The aim was to find the biaxial strain in the (0001) plane at which In2O3 (R-3c) attained a maximum zone-centre phonon frequency without LO shift of 573 cm⁻¹ within 2 cm⁻¹. Calculations were performed with PET-OMAD-S in UPET. Only the settings -1, 0, +1 and +2 % were available for the calculations.

The search began at 0 %, which gave 584 cm⁻¹. The value so far was too high, so a second calculation was performed at +2 % to determine the direction. This gave 561 cm⁻¹.

A linear estimate based on the last two runs gave about +1.0 %, and the next calculation was made at the nearest setting, +1 %. It gave 572 cm⁻¹. The result was accordingly accepted as matching the target of 573 cm⁻¹, and the search was stopped.